## Determination of the share of Al replaced by Ti that sets the lattice parameter c of Al2O3 (R-3c)

The task is to find the share of Al replaced by Ti at which the lattice parameter c of Al2O3 (R-3c) reaches 14.456 Å, within 0.070 Å. This is determined by calculations with MACE-MPA-0 in MACE 0.3.16. Permitted settings for the runs: 0, 25, 50, 75 and 100 %.

The first run, at 50 %, gives 13.326 Å.

The result falls short of the target. A second run at 75 %, needed to establish the direction, yields 13.893 Å.

A straight line through the last two points meets the target at about 100 %, so the next run is at 100 %, the nearest available setting. It gives 14.426 Å.

The deviation from the target is within the tolerance, which ends the search.